# Finding the biaxial strain in the (001) plane for a target band gap in SiC (zinc blende)

For SiC (zinc blende), the biaxial strain in the (001) plane is varied until the band gap reaches 0.61 eV, within 0.03 eV. Each value comes from LDA in Elk. The crystal structures were relaxed beforehand with PBEsol. The calculations can be run at 0, +1.5, +3 and +4.5 % and at no other settings.

The search begins at 0 %, with a result of 1.32 eV. +1.5 % is tried next and gives 1.07 eV. It was the only direction left, because the first run used an extreme setting and its value was too high.

A straight line through the last two runs reaches the target at about +4.3 %. The nearest available setting is +4.5 %, which gives 0.63 eV. This meets the target of 0.61 eV within tolerance, and the search ends after three runs in total.